Goal: a lattice parameter a of 5.084 Å (tolerance 0.030 Å) for ZnO (zinc blende), by adjusting the share of Zn replaced by Cd. Method: PBEsol in VASP. My runs are restricted to a fixed set of settings, namely 0, 25, 75 and 100 %.

I began with a run at 0 %, which gave 4.559 Å. I started at the end of the available range and got a value that was too low. That leaves only the settings on one side, and I continued with 75 %, which gave 4.938 Å. The last step went the right way but not far enough, so I ran 100 % next. It gave 5.074 Å. The result lies within the tolerance of the target, so no further runs are needed.